# Finding the pressure at which Si7Ge8C (Cm) reaches a target lattice parameter c

At which pressure the lattice parameter c of Si7Ge8C (Cm) comes to 13.2669 Å, within 0.0200 Å, is settled here by calculations with PBE in CP2K 2026.2. Only the settings 0, 2, 4 and 6 GPa were available for the runs.

At 0 GPa, the first run yields 13.4698 Å. It is known that pressure usually shortens the lattice parameters. With the present value too high, the next run therefore uses 4 GPa, which yields 13.2601 Å. Since this result is close enough to the target of 13.2669 Å, the search ends.